We search 11 crystals of space group Fm-3m that contain oxygen for a volume per atom of 12.6 Å³. The tolerance is 0.6 Å³. Candidates are calculated one after the other with PBE in the unnamed plane-wave code.

Below, each candidate appears with its known mean atomic mass.

```
candidate  mean atomic mass (u)
In7O                     102.47
Ba2CeSnO6                 62.95
Ti3O                      39.90
HfO3                      56.62
Pb3O                     159.40
Zr2PdO6                   42.76
Mg8O7                     20.43
PbO3                      63.80
Ba7O                     122.16
MnIr3O6                   72.76
CaInO6                    31.36
```

For crystals of space group Fm-3m that contain oxygen, mean atomic mass and volume per atom mostly rise together in earlier results. A higher mean atomic mass therefore suggests a larger volume per atom.

The search begins with HfO3, which gives 9.3 Å³. Since this is too low, a crystal with a higher mean atomic mass is taken next: PbO3, with a mean atomic mass of 63.80 u, which gives 11.1 Å³. Below the target, the search moves to a higher mean atomic mass and takes MnIr3O6 (72.76 u). This gives 11.3 Å³. By a straight line through the last two points, the target lies near a mean atomic mass of 131.00 u. We take Ba7O, with 122.16 u, and obtain 52.4 Å³. Too high, so a crystal with a lower mean atomic mass is tried: In7O, at 102.47 u, which gives 25.2 Å³. The search ended without a match. The results so far and the search rule place the wanted mean atomic mass between 72.76 u and 102.47 u. No untried candidate falls in that range. The closest result was that of MnIr3O6, at 11.3 Å³.